For Ga4TeSe3 (P3m1), I look for the strain along [1-100] under uniaxial stress at which the effective hole mass comes to 0.132 mₑ, within 0.004 mₑ, using PBE+D3(BJ) in VASP 6.6.1. The available runs cover -1.5, -0.75, 0, +0.75 and +1.5 %, with nothing in between.

The first run, at +1.5 %, gives 0.116 mₑ. A value below the target came from the very first run, which used an extreme setting. Only the settings on the opposite side are left, and 0 % is tried next, giving 0.145 mₑ. A straight line through the last two runs reaches the target at about +0.67 %. The nearest setting available is +0.75 %, and it gives 0.131 mₑ. This meets the target 0.132 mₑ within the tolerance, so no further runs are needed.